### How to screen crystals of three elements for a target volume per atom

This search goes through 12 crystals of three elements to find one with a volume per atom of 23.026 Å³, within 0.500 Å³. The volume per atom is calculated with PBEsol in GPAW, one candidate at a time.

Before starting, here is the mean atomic mass of each candidate, which is already known.

\begin{tabular}{lr}
\hline
candidate & mean atomic mass (u) \\
\hline
LiMo6Se8 (R-3) & 81 \\
Sc3HfN4 (Pm-3m) & 46 \\
CuSnSb2 (Heusler) & 106 \\
TiHgO3 (Imma) & 59 \\
HfSiO4 (P2\_1/c) & 45 \\
Zr2CN (P-3m1) & 52 \\
Si3Ge3N8 (Imm2) & 30 \\
GaInSe2 (P4/nbm) & 86 \\
RbBS3 (P2\_1/c) & 38 \\
HgSiN2 (P3m1) & 64 \\
Zr3Hf3O2 (C2) & 105 \\
CdCuS2 (C2/m) & 60 \\
\hline
\end{tabular}

Earlier results for crystals of three elements show that those with a higher mean atomic mass mostly have a larger volume per atom. We can use this to guide the choice.

1. First on the list is Zr2CN, which gives a volume per atom of 12.228 Å³.
2. This is too low, so a crystal with a higher mean atomic mass is taken next: CuSnSb2, with 106 u. It gives 22.588 Å³.

This crystal matches the target, which ends the search after two runs.